A target formation energy among crystals of space group F-43m

The goal is to find, among 11 crystals of space group F-43m, a crystal whose formation energy is −1.26 eV/atom to within 0.05 eV/atom. The formation energy was computed with PBEsol in GPAW, candidate by candidate.

For each candidate, the mean atomic mass is already available:

| candidate | mean atomic mass (u) |
|---|---|
| CsRbPdBr6 | 89 |
| MnInNiPt | 106 |
| InAu4P | 156 |
| MgGaAgPt | 99 |
| CsKAgBiBr6 | 97 |
| TiTaIrMo | 129 |
| ZnGaAgPt | 110 |
| Ti4FeS8 | 39 |
| BaSrNiBiO6 | 59 |
| Nb4FeS8 | 53 |
| ZnNiAuRh | 106 |

What helps here is that, in earlier results for crystals of space group F-43m, a higher mean atomic mass has mostly come with a higher formation energy. So the mean atomic mass can guide which one to check. The first candidate is MgGaAgPt, and its formation energy comes out at −0.36 eV/atom. Since the result is above the target, I picked a crystal with a lower mean atomic mass, Nb4FeS8 with 53 u, and got −1.00 eV/atom. Too high. Moving to a lower mean atomic mass, the next candidate is Ti4FeS8 (39 u), which gives −1.25 eV/atom. It's within the tolerance, so this is the one. Total: three runs.